# Reaching a target density in Si3Ge3N8 (C2) by varying the share of Si replaced by Sn

This study searches for the share of Si replaced by Sn that brings the density of Si3Ge3N8 (C2) to 5.4 g/cm³, to within 0.1 g/cm³, using PET-MAD-S 1.6 calculations in UPET 0.3.1. Only the settings 0, 33.3, 66.7 and 100 % were available for the runs.

A first calculation at 100 % returns 6.2 g/cm³. The opening run sat at one end of the available settings, and the value it produced was too high. The remaining candidates all lie on one side, so 66.7 % comes next. Its result is 5.8 g/cm³. According to a straight line through the previous two runs, the target lies at about 33 %. At 33.3 %, the setting closest to this, the calculation gives 5.3 g/cm³. Since this falls within the tolerance, the search is finished.